## Matching a wanted net spin moment per atom within crystals of space group P4/mmm

Among 9 crystals of space group P4/mmm, I looked for one with a net spin moment per atom of 1.7 μB, within 0.1 μB. I calculated the net spin moment per atom with PBEsol in SIESTA, one candidate at a time. Each candidate's density of states near the Fermi level is known from earlier calculations and is given in the following table.

| candidate | DOS within 0.2 eV of the Fermi level (states/eV per atom) |
|---|---|
| Mn6ZnAlC2 | 0.794 |
| Fe2CoNi | 1.163 |
| La2ScFeO6 | 0.389 |
| Mn6ZnGaC2 | 0.828 |
| Mn6ZnInC2 | 1.000 |
| Sr2MnFeO6 | 0.278 |
| Fe2Co5Ni | 1.087 |
| Al2Fe6C | 0.751 |
| MnFeCo6 | 1.681 |

In my earlier results for crystals of space group P4/mmm, those with a higher density of states near the Fermi level mostly also have a larger net spin moment per atom. I used this to guide the choice, but only within crystals of space group P4/mmm.

1. The first candidate was Al2Fe6C. Its net spin moment per atom came out as 1.1 μB.
2. To bring the value up, I turned to a crystal with a higher density of states near the Fermi level. That was Fe2CoNi, at 1.163 states/eV per atom, which gave 2.0 μB.
3. From a linear estimate through the last two results, the target lies near a density of states near the Fermi level of 1.026 states/eV per atom. The closest remaining candidate is Mn6ZnInC2, at 1.000 states/eV per atom. It gave 1.0 μB.
4. A linear estimate from the last two results points to a density of states near the Fermi level of about 1.114 states/eV per atom. Among those left, Fe2Co5Ni with 1.087 states/eV per atom comes closest, and its result was 1.7 μB.

The value is close enough to 1.7 μB, so this crystal is the one I wanted, found after four runs.